A search among crystals of three elements for a given elastic constant C11

The search covers 12 crystals of three elements. The goal is an elastic constant C11 of 204 GPa, within 10 GPa. Each candidate is calculated in turn with SevenNet-l3i5 in SevenNet.

The candidates and their volumes per atom from earlier calculations are listed in the table.

| candidate | volume per atom (Å³) |
|---|---|
| Mn6FeNi (Pm-3) | 11.30 |
| CaSiB12 (P4/mmm) | 10.14 |
| Ba5Se4O (I4/mmm) | 34.56 |
| TaWC (R3m) | 13.53 |
| Zr2NO (R-3m) | 12.33 |
| Al3CoCu (P3m1) | 14.20 |
| Co2Pt3Si10 (I4/mmm) | 14.70 |
| CrAl10W (P312) | 15.20 |
| Lu2Zr2O7 (Fd-3m) | 13.01 |
| TiNiSi (half-Heusler) | 14.31 |
| NiMo6S8 (R-3) | 17.92 |
| Ta2Mo3C5 (P-6m2) | 10.79 |

For crystals of three elements, earlier results link volume per atom and elastic constant C11. A larger volume per atom usually comes with a lower elastic constant C11. The next candidate is chosen on this basis.

1. Mn6FeNi goes first and gives 368 GPa.
2. Since this exceeds the target, the search moves to a larger volume per atom. NiMo6S8 has 17.92 Å³ and gives 82 GPa.
3. A straight line through the last two results puts the target at a volume per atom of about 15.10 Å³. Of the candidates left, CrAl10W is closest, at 15.20 Å³. It gives 163 GPa.
4. Joining the last two results with a straight line gives a target volume per atom of about 13.82 Å³. Next is TaWC, the closest left at 13.53 Å³. It gives 292 GPa.
5. The linear estimate from the last two results is a volume per atom of about 14.67 Å³. Among the remaining candidates, Co2Pt3Si10 is nearest, with 14.70 Å³. The result is 203 GPa.

This crystal is the one sought. No further candidates need checking.